# Which biaxial strain in the (0001) plane gives the wanted density for La (P6_3/mmc)

This search looks for the biaxial strain in the (0001) plane that gives La (P6_3/mmc) a density of 6.56 g/cm³. The tolerance is 0.02 g/cm³. Each run uses WC in SIESTA 5.4.2. Settings are fixed in advance. They are -2, -1, 0, +1 and +2 %, and runs are possible at these only.

First run: at +2 %, the value is 6.45 g/cm³.
So far the result is too low. Since stretching a crystal usually lowers its density, the search moves to +1 %. That run gives 6.56 g/cm³.
Result at +1 %: 6.56 g/cm³. It meets the target. The search needed two runs.